**Search for a target lattice parameter a among crystals of space group F-43m that contain oxygen**

Calculations with LDA in SIESTA 5.4.2 were used to find which of 8 crystals of space group F-43m that contain oxygen has a lattice parameter a of 9.680 Å, within 0.050 Å. We calculated one candidate at a time.

Each candidate is listed below with its known mean atomic mass.

```
candidate,mean atomic mass (u)
HgSO4,49
Ag8SO3,79
BeSO4,18
BaSrScTaO6,55
HfSnO4,60
BaSrZrPdO6,52
ZnSO4,27
MgGa4CdO8,39
```

Among crystals of space group F-43m that contain oxygen, a higher mean atomic mass mostly goes with a larger lattice parameter a, according to earlier results. We use this to guide the search.

We started with HgSO4, which gave 8.362 Å. With the result below the target, we turned to Ag8SO3, whose mean atomic mass of 79 u is higher. It yielded 9.645 Å. It is therefore the crystal that was looked for. The search required two runs.